With PBEsol in VASP, the minimum direct gap of 11 crystals of four elements is calculated in turn to find one within 0.1 eV of 1.2 eV. Known values of mean nearest-neighbour distance from earlier calculations:

\begin{tabular}{lrr}
\hline
candidate & structure & mean nearest-neighbour distance (Å) \\
\hline
SrAgSBr & P4/nmm & 2.838 \\
Cs2GaAgCl6 & Fm-3m & 2.660 \\
LuBi2BrO4 & P4/mmm & 2.389 \\
AlGa2As2P & C2 & 2.396 \\
Ba4NaSb3O & I4/mcm & 2.840 \\
LaTa2TlO7 & P4/mmm & 2.105 \\
YSc2AlN4 & P1 & 2.120 \\
Mg4TiSiO8 & F-43m & 1.835 \\
MgTiSb2S6 & R3 & 2.476 \\
BeAl2SiAs4 & I-42m & 2.334 \\
ZrSiGe2O6 & Pmm2 & 1.862 \\
\hline
\end{tabular}

Earlier results for crystals of four elements show that those with a larger mean nearest-neighbour distance mostly have lower values of minimum direct gap. This guides the choice.

1. Calculated first, LaTa2TlO7 gives 2.3 eV.
2. This is more than the target, which points toward a larger mean nearest-neighbour distance. AlGa2As2P, with 2.396 Å, gives 1.2 eV.

That meets the target of 1.2 eV, and the search stops after two runs.